Which of 8 crystals with the zinc-blende structure that contain sulfur has a band gap of 1.6 eV, within 0.1 eV? The band gap is calculated with r2SCAN+D3(BJ) in VASP 6.6.1, one candidate at a time. We start from earlier calculations of the mean nearest-neighbour distance. The table gives it for every candidate.

| candidate | mean nearest-neighbour distance (Å) |
|---|---|
| AsS | 2.546 |
| MgS | 2.435 |
| CuS | 2.222 |
| LuS | 2.555 |
| ZnS | 2.321 |
| BeS | 2.099 |
| CdS | 2.536 |
| HgS | 2.557 |

Earlier results for crystals with the zinc-blende structure that contain sulfur show that a larger mean nearest-neighbour distance mostly goes with a smaller band gap. This guides the choice among these candidates.

First comes MgS. The calculated band gap is 4.2 eV.

The result is above the target, so we pick a crystal with a larger mean nearest-neighbour distance. This is HgS, with 2.557 Å. It yields 0.0 eV.

Drawing a straight line through the last two points gives a mean nearest-neighbour distance near 2.511 Å. CdS, at 2.536 Å, is the nearest remaining choice. It yields 1.6 eV.

Its result meets the target of 1.6 eV. This crystal is the answer.